ZrGeO4 (Pmn2_1): adjusting the biaxial strain in the (100) plane to reach a given minimum direct gap

Our question concerns ZrGeO4 (Pmn2_1): what biaxial strain in the (100) plane brings its minimum direct gap to 1.44 eV, give or take 0.03 eV? To find out, we run AM05 calculations in SIESTA 5.4.2. The structures entering these calculations come from an earlier relaxation with r2SCAN. Only -1.5, 0, +1.5 and +3 % are available as settings for the runs, and any answer must be chosen from among them.

We begin with a run at 0 %, which gives 1.79 eV.

Because the result is too high and a single run says nothing about the direction, we add a run at +1.5 %. The result is 1.61 eV.

A straight line through the last two runs reaches the target at about +2.9 %. The nearest available setting is +3 %, and it gives 1.46 eV.

This result is within the tolerance, which completes the search.